This search goes through 13 crystals that contain niobium to find one whose transverse speed of sound is 3.286 km/s, within 0.080 km/s. Candidates are run one at a time with SevenNet-l3i5 in SevenNet 0.13.0.

The table below lists the mean nearest-neighbour distance of every candidate, as known from earlier calculations.

```
candidate           structure  mean nearest-neighbour distance (Å)
NbVW2                    P2/m                               2.7215
Nb3Si                   Pm-3n                               2.6415
HfTiNb2O8                Cmm2                               2.0394
NbAlMoC                 P-6m2                               2.3203
ZrTi2NbSi8                 Cm                               2.5240
SrNbO3       cubic perovskite                               2.2148
BaSrTiNbO6              F-43m                               2.1868
Ti2NbCN2                 I4mm                               2.1346
HfNbC2                  P-6m2                               2.2800
Ta2NbAs2P                  Pm                               2.5564
TaNb2P2C                   Cm                               2.3500
NbW3                    Fm-3m                               2.7889
TaNb3Sb2As2              Pmm2                               2.7020
```

To choose the next candidate, the workflow relies on earlier results for crystals that contain niobium: in these, a larger mean nearest-neighbour distance mostly comes with a lower transverse speed of sound.

Our first calculation, for NbW3, gives a transverse speed of sound of 2.132 km/s. That is too low, so the next candidate has a smaller mean nearest-neighbour distance: ZrTi2NbSi8, with 2.5240 Å. It gives 3.948 km/s. A linear estimate based on the last two results points to a mean nearest-neighbour distance of about 2.6206 Å. The nearest candidate still available is Nb3Si, with 2.6415 Å. It gives 3.333 km/s. That is close enough: Nb3Si gives 3.333 km/s. The search took three runs.